At what strain along [0001] under uniaxial stress does the band gap of CdZnS2 (P3m1) reach 1.41 eV, within 0.01 eV? Calculations with PBE in GPAW 26.7.0 are used to answer this. The available settings are limited to -3.6, -2.4, -1.2 and 0 %.

We start at 0 %, which gives 1.32 eV.

With the extreme setting already giving too low a value, only settings in one direction are left to test. Next is -2.4 %, with a result of 1.41 eV.

The target value 1.41 eV is reached within the tolerance, which ends the search.